We want the biaxial strain in its plane at which the maximum zone-centre phonon frequency without LO shift of WMoTe4 (single layer) comes to 260.9 cm⁻¹, give or take 0.7 cm⁻¹, and we are finding it with SevenNet-l3i5 in SevenNet. Runs are only possible at -2, -1, 0, +1 and +2 %.

At 0 %, the starting point, the result is 262.5 cm⁻¹. Since the value is too high and one run can't show the direction, we checked +2 % as well, which gives 255.7 cm⁻¹. With the target somewhere between the runs at 0 % and +2 %, we picked +1 %, which lies between them. It comes out at 259.1 cm⁻¹. We have run out of settings to try. 0 % and +1 % sit next to each other and their results straddle 260.9 cm⁻¹, but neither is close enough. The better of the two is 0 %, giving 262.5 cm⁻¹. A linear estimate places the target near +0.5 %.